Adjusting pressure to reach a target mean nearest-neighbour distance for Ti2TaCu3 (P3m1)

This section describes a search for the pressure at which the calculated mean nearest-neighbour distance of Ti2TaCu3 (P3m1) equals 2.5788 Å within 0.0040 Å. All runs used PBEsol as implemented in GPAW. Runs are available at 0, 5, 10 and 15 GPa and at no other settings.

At 0 GPa, the calculated value is 2.6536 Å.

The value obtained so far is too high. Since pressure usually brings the atoms closer together, the next run was made at 10 GPa, which gives 2.6018 Å.

From the last two runs, a linear estimate puts the target at approximately 14.4 GPa. At 15 GPa, the closest available setting, the value is 2.5799 Å.

This lies within the tolerance, and the search ends here.